Which of 10 crystals that contain selenium has a band gap of 1.885 eV, within 0.060 eV? The band gap is calculated with HSE06@PBE in GPAW 26.7.0, one candidate at a time. Structures used here come from an earlier relaxation with r2SCAN. The mean atomic mass of each candidate is already known and is listed below.

| candidate | structure | mean atomic mass (u) |
|---|---|---|
| La4SeS3O4 | Cm | 66.23 |
| Zn2Pb2Se3S | Pm | 101.77 |
| Zn3HgTe2Se2 | Pmm2 | 101.23 |
| Ca3GeSe4 | Pmmm | 63.59 |
| K6NbSbSe8 | R3 | 67.56 |
| Pb2SeS | Cm | 131.36 |
| MgCdHg2Se4 | Pmm2 | 106.72 |
| Zn6Te5Se | P31m | 92.44 |
| Zn3Se2S | Cmc2_1 | 64.36 |
| Zn3TeSeS | P3m1 | 72.46 |

For crystals that contain selenium, earlier results indicate that the band gap is mostly smaller where the mean atomic mass is higher, which informs the choice of candidate.

For the first candidate, Zn3HgTe2Se2, the result is 1.090 eV.

Zn3TeSeS follows, as its mean atomic mass of 72.46 u is lower and the last result was too low. The result is 1.186 eV.

Too low. Next comes Ca3GeSe4, whose mean atomic mass is lower at 63.59 u, and it gives 1.917 eV.

This is within the tolerance of the target, so this crystal is the one sought.